Sought: a crystal among 11 crystals of space group R3 with an elastic constant C11 of 131.6 GPa, to within 9.0 GPa. Calculations use MACE-MPA-0+D3(BJ) in MACE, one candidate after another.

Earlier calculations give the mean nearest-neighbour distance of each candidate, as listed below.

| candidate | mean nearest-neighbour distance (Å) |
|---|---|
| LaYScAlO6 | 2.0118 |
| GaBi3O6 | 2.1290 |
| YGaIn2O6 | 2.0730 |
| ZnCdSn2O6 | 2.0757 |
| ScGaIn2O6 | 2.0542 |
| ScGa3O6 | 1.9501 |
| TiNiCl6 | 2.3545 |
| ScIn3O6 | 2.1137 |
| ScAl3O6 | 1.8859 |
| Sc3Al2Ga2InO12 | 1.9464 |
| NaLiTa2O6 | 1.9883 |

Earlier results for crystals of space group R3 link mean nearest-neighbour distance and elastic constant C11: where the mean nearest-neighbour distance is larger, the elastic constant C11 is mostly lower. This rule guides the search.

First up is YGaIn2O6, with a result of 267.2 GPa. Since the value is too high, TiNiCl6 follows, with its larger mean nearest-neighbour distance of 2.3545 Å. The result is 54.2 GPa. That lies below the target. Choosing a smaller mean nearest-neighbour distance leads to GaBi3O6, at 2.1290 Å, which gives 159.6 GPa. The results and the rule behind the search point to a mean nearest-neighbour distance between 2.1290 Å and 2.3545 Å, and none of the untried candidates lies within that range. Of the crystals computed in three runs, GaBi3O6 came closest, at 159.6 GPa.